Target: a volume per atom of 9.13 Å³ for Si3SnO8 (P2/m), within 0.01 Å³. To get there, the strain along [001] under uniaxial stress is changed and each run is calculated in LAMMPS with rigid-ion Morse. We can set up runs at -1.5, -0.75, 0, +0.75 and +1.5 % and at no other setting.

The first setting tried is +0.75 %, which gives 9.21 Å³. Stretching a crystal usually gives it more volume. With the value too high, that points to 0 % as the next setting. Result: 9.18 Å³. Straight-line estimate: −1.25 %. The run at −1.5 %, nearest to it, yields 9.13 Å³. This meets the target of 9.13 Å³. Search ends.